The question is at which pressure the volume per atom of TaWMo2Si8 (Cmm2) reaches 13.51 Å³, within 0.02 Å³. We answer it with r2SCAN+rVV10 calculations in VASP. The available runs are at 0, 1.5, 3 and 6 GPa only.

We start at 0 GPa and get 13.60 Å³. We are too high at the moment. We know that pressure lowers the volume per atom. That points to 1.5 GPa, which gives 13.51 Å³. This is close enough to 13.51 Å³, within the tolerance. The search ends after two runs.